## Biaxial strain in the (001) plane needed for a given density in MnFeNi6 (Fm-3m)

For MnFeNi6 (Fm-3m), the aim is to locate the biaxial strain in the (001) plane at which the density equals 8.716 g/cm³ within 0.009 g/cm³. The runs below were done with MACE-MPA-0 in MACE 0.3.16. Calculations for this entry are available only at -2.25, -1.5, -0.75 and 0 %.

The search begins at 0 %, where the result is 8.526 g/cm³. Given that stretching a crystal usually lowers its density, a result that is too low calls for a move toward -1.5 %. The run there gives 8.651 g/cm³.

A straight line through the last two runs reaches the target at about -2.28 %. The nearest available setting is -2.25 %, which gives 8.716 g/cm³. This meets the target of 8.716 g/cm³ within the tolerance, and the search is complete.